Using GPAW 26.7.0 with HSE06@PBE, we search for the pressure at which the minimum direct gap of AlAs (zinc blende) equals 2.99 eV within 0.02 eV. The geometries come from an earlier relaxation with PBEsol. The runs are restricted to 0, 1, 2 and 3 GPa, and no other settings can be used.

A first run at 0 GPa yields 2.77 eV. At the extreme setting the value is too low. With no setting further out to try, the search has to continue on the opposite side, and 1 GPa is the next candidate. Its result is 2.89 eV. A straight line through the last two runs reaches the target at about 1.8 GPa. The nearest available setting is 2 GPa, which gives 3.00 eV. This result is close enough to the target, so no further runs are needed.

All of the runs mentioned in this section are set out in the table below, in order of when they were carried out.

```
pressure (GPa)	minimum direct gap (eV)
0	2.77
1	2.89
2	3.00
```